The aim was to find the pressure at which the Drude plasma energy of Nb (bcc) reached 9.27 eV, within 0.03 eV. This was determined by calculations with r2SCAN in the unnamed plane-wave code. At no setting other than 0, 3, 6 and 12 GPa was a run possible.

A first calculation at 12 GPa yielded 9.84 eV. At the outermost setting, the first run had returned a value above the target. The search continued on the one remaining side with 3 GPa, which gave 9.41 eV.

A linear estimate from the last two runs gave about 0.1 GPa, and the calculation was therefore made at 0 GPa, the nearest setting, yielding 9.26 eV. The result at 0 GPa, 9.26 eV, met the target of 9.27 eV, which ended the search after three runs.